The question here is which strain along [0001] under uniaxial stress gives NbWSe2S2 (P-6m2) a density of 7.283 g/cm³, within 0.010 g/cm³. It is answered by a series of PBE+D3(BJ) calculations in VASP. Calculations are available only at the settings -1.5, 0, +1.5 and +3 %.

The search begins at 0 %, where the result is 7.192 g/cm³.

The value so far is too low. Since stretching a crystal usually lowers its density, the next run used -1.5 %, which gave 7.289 g/cm³. The result falls within the tolerance, which ends the search after two runs.